**Searching films with (110) faces for a chosen band gap**

This part looks for a crystal among 15 films with (110) faces whose band gap is 3.2 eV, with a tolerance of 0.2 eV. Candidates are calculated one after the other with r2SCAN+rVV10, using the unnamed plane-wave code. For each candidate, the mean nearest-neighbour distance has been calculated before, and the values are given in the table below.

| candidate | crystal structure | film | mean nearest-neighbour distance (Å) |
|---|---|---|---|
| SiGeO4(110) | I4_1md | 8.6 Å | 1.7587 |
| PbTe(110) | rock salt | 18.1 Å | 3.0947 |
| YPO4(110) | I4_1/amd | 12.2 Å | 1.6651 |
| HgZnTe2(110) | I-42d | 6.7 Å | 2.6355 |
| YTaO4(110) | C2/c | 14.2 Å | 1.9553 |
| ScAl2GaP4(110) | P4/mmm | 12.9 Å | 2.4920 |
| YScInN3(110) | I4mm | 9.4 Å | 2.2447 |
| ScN(110) | zinc blende | 10.3 Å | 2.0560 |
| Nb8In(110) | I4/mmm | 6.9 Å | 2.7855 |
| AlN(110) | zinc blende | 13.9 Å | 1.8567 |
| GaP(110) | zinc blende | 7.8 Å | 2.3278 |
| HfNiGe(110) | half-Heusler | 10.2 Å | 2.4508 |
| TiO2(110) | Pbcn | 7.0 Å | 1.8248 |
| Cs3AlF6(110) | Fm-3m | 9.8 Å | 2.1535 |
| BeNi(110) | CsCl type | 7.3 Å | 2.2141 |

Among films with (110) faces, the band gap has mostly been found to decrease as the mean nearest-neighbour distance becomes larger in earlier results, so this helped decide which candidate to try next.

Starting with ScN(110), the band gap comes out as 1.8 eV.

This is too low, so the next candidate has a smaller mean nearest-neighbour distance: SiGeO4(110), with 1.7587 Å. It gives 3.8 eV.

The last two results give a straight line. The target lies at a mean nearest-neighbour distance of about 1.8479 Å. Of the candidates left, AlN(110) is closest (1.8567 Å). It gives 3.2 eV.

This is within the tolerance of the target, so this crystal is the one that was looked for.